The pressure is varied until the calculated change in volume per atom of KTaO3 (cubic perovskite) comes within 0.3 % of -6.0 %. All runs use LAK in VASP 6.6.1. The setting can take only the values 5, 10, 15 and 20 GPa, and no others are available for calculation.

The search begins at 20 GPa, where the result is -7.8 %.

The value from the first run was too low, and that run already used an extreme setting. So the search can only go one way. 10 GPa comes next and gives -4.3 %.

The straight line through the two most recent points crosses the target at about 14.9 GPa. A run at 15 GPa, the nearest available setting, gives -6.1 %.

This result lies within the tolerance, and the search ended.